# Target density of InAg2Sn (P4/mmm): scan over biaxial strain in the (001) plane

Calculations with PBEsol in VASP were run for InAg2Sn (P4/mmm) to find the biaxial strain in the (001) plane giving a density of 9.040 g/cm³, within 0.008 g/cm³. Runs were limited to 0, +1, +2 and +3 %, and the answer was sought among these settings only.

At 0 %, the first calculation gave 9.162 g/cm³. So far the value had been too high. It is established that stretching a crystal usually lowers its density, so +2 % was chosen for the next run, and it gave 9.021 g/cm³. The target lay between the results at 0 % and +2 %, so the next run was made at +1 %, between the two. It gave 9.062 g/cm³. No setting met the requirement. The neighbouring settings +1 % and +2 % gave results on either side of 9.040 g/cm³, and both were outside the tolerance. +2 % came closest, at 9.021 g/cm³, and linear interpolation placed the target at roughly +1.5 %.